At which biaxial strain in the (0001) plane does the maximum zone-centre phonon frequency without LO shift of Al2AsP (R3m) reach 412 cm⁻¹, within 1 cm⁻¹? Calculations with PBEsol in VASP 6.6.1 answer this. Only the values -2.4, -1.2, 0, +1.2 and +2.4 % can be sampled in the calculations.

The starting point is 0 %. It gives 416 cm⁻¹.

The value is too high. With one run, the direction is not yet known. A second run at +1.2 % gives 412 cm⁻¹. This meets the target of 412 cm⁻¹ within the tolerance. The search ends.